# Screening crystals that contain aluminium by effective hole mass

We want to find, among 8 crystals that contain aluminium, one with an effective hole mass of 0.561 mₑ give or take 0.030 mₑ. Each candidate is calculated in turn using SIESTA with PBEsol. The geometries going into these calculations come from a prior relaxation with r2SCAN.

Here is the minimum direct gap for each candidate, as found in earlier calculations.

| candidate | structure | minimum direct gap (eV) |
|---|---|---|
| AlGa3TlP5 | R3m | 0.609 |
| La2ScAlSe6 | Fm-3m | 0.791 |
| La2ScAlO6 | C2/m | 3.984 |
| ScAlO3 | R3c | 4.736 |
| Sc2AlIn3N6 | C2/m | 1.985 |
| AlGa7N8 | Cm | 2.178 |
| Al3InN4 | Cm | 2.556 |
| HfTiAl4O10 | Amm2 | 3.334 |

In earlier results for crystals that contain aluminium, the effective hole mass was mostly larger where the minimum direct gap was larger. We use that to pick the next candidate.

To begin, we calculate La2ScAlSe6 and obtain 0.407 mₑ. The result is below the target. Next is Sc2AlIn3N6, whose minimum direct gap is larger at 1.985 eV, and it comes out at 0.542 mₑ. Since the value is within the tolerance, this is the crystal the search was meant to find.